For TaWN2 (Cm), the task is to tune the biaxial strain in the (001) plane until the density is 13.87 g/cm³, within 0.03 g/cm³. Each setting is calculated with PBEsol in Quantum ESPRESSO. The calculations can be done at -1.6, -0.8, 0, +0.8 and +1.6 % and at no other settings.

The first run, at 0 %, gives 13.58 g/cm³. Our current value was too low. Physics helps here: stretching a crystal usually lowers its density. That fixes the side of the next setting, -0.8 %, and the run there gave 13.72 g/cm³. Taking a straight line through the last two runs, we expect the target near -1.66 %. The run at -1.6 %, the nearest setting available, gives 13.86 g/cm³. That meets the target of 13.87 g/cm³ within the tolerance, which ends the search after three runs.